TiN (rock salt): share of Ti replaced by Hf required for a given mean nearest-neighbour distance

Calculations with LDA in the unnamed plane-wave code were used to find at which share of Ti replaced by Hf the mean nearest-neighbour distance of TiN (rock salt) came to 2.131 Å, within 0.007 Å. The available settings were limited to 0, 25, 50, 75 and 100 %, and no runs were made at other values.

At 50 %, the starting point, the result was 2.168 Å. The value lay above the target. Since a single run gave no direction, a second was made at 0 %, giving 2.086 Å. From the last two runs, a linear estimate placed the target at roughly 27 %. The nearest setting available was 25 %, which gave 2.132 Å. This was within the tolerance, and the search ended.